## Log: screening crystals that contain gallium by elastic constant C11

Using PET-OMat-S in UPET, I compute the elastic constant C11 of one candidate after another among 14 crystals that contain gallium until one is at 366.4 GPa to within 10.0 GPa.

Listing the mean nearest-neighbour distance of each candidate, taken from calculations done before:

```
candidate   structure  mean nearest-neighbour distance (Å)
Ga4InP5           R3m                               2.3961
LaGa3Rh          I4mm                               2.6311
Al3GaNi4       P4/mmm                               2.4995
GaAlN2            R3m                               1.9176
Ga4InN5           R3m                               1.9778
AlGa5SbP5        P3m1                               2.4070
Ga3InBAs5         R3m                               2.3920
Zn2GaNi        P4/mmm                               2.5740
V3Ga2Fe3N2      P-4m2                               2.0782
Sc4GaN5          R-3m                               2.2300
Ga2CS        P6_3/mmc                               2.2991
Ga3SbP2         I-4m2                               2.4587
Ga4InAs5          R3m                               2.5051
Mg2GaAgSe4      I-42m                               2.5142
```

Among crystals that contain gallium, a larger mean nearest-neighbour distance has mostly gone with a lower elastic constant C11 in earlier results, so I let that guide the choice. Starting with Ga4InN5, I get an elastic constant C11 of 289.5 GPa. That is too low, so next is a crystal with a smaller mean nearest-neighbour distance: GaAlN2, at 1.9176 Å. It gives 365.3 GPa. Close enough to 366.4 GPa. This is the one.